**The film height of Pt4SnSe10 (single layer) as a function of biaxial strain in its plane**

For Pt4SnSe10 (single layer), the biaxial strain in its plane is sought at which the film height equals 2.981 Å within a tolerance of 0.006 Å. The film height is calculated with PET-OMAD-S using UPET 0.3.1. Calculations are available only at 0, +1, +2 and +3 %.

A first calculation at 0 % yields 3.020 Å.

A value that is too high at the very edge of the range leaves only one direction open. Accordingly, +1 % is tried next, with a result of 2.983 Å.

The value is thus close enough to the target of 2.981 Å, and the search concludes.